Selection from crystals that contain yttrium for a given density

Looking among 11 crystals that contain yttrium for a density of 7.249 g/cm³ within 0.100 g/cm³. Density is calculated for one candidate at a time, with CHGNet 0.3.0 in the chgnet package.

Known mean atomic mass of the candidates:

| candidate | structure | mean atomic mass (u) |
|---|---|---|
| Y3AlO6 | R3 | 39.0 |
| YScO3 | cubic perovskite | 36.4 |
| Y2TaN3O | Immm | 59.5 |
| Y2BiSbO7 | Imma | 56.4 |
| YNi2Ge2 | I4/mmm | 70.3 |
| Na3Y3Se5S | Cm | 63.6 |
| YNi2B2C | I4/mmm | 40.0 |
| YScSi2O7 | C2 | 27.5 |
| YRh2 | cubic Laves | 98.2 |
| Y2CdSe4 | spinel | 86.6 |
| Y4Sc2GaInN8 | Cm | 46.4 |

Earlier results for crystals that contain yttrium show that those with a higher mean atomic mass mostly have a higher density. This guides the choice.

Beginning with Y2BiSbO7, the result is 6.632 g/cm³. That is too low, so the next candidate has a higher mean atomic mass: Y2TaN3O, with 59.5 u. It gives 7.262 g/cm³. This crystal lies within tolerance of the target, and the search is complete.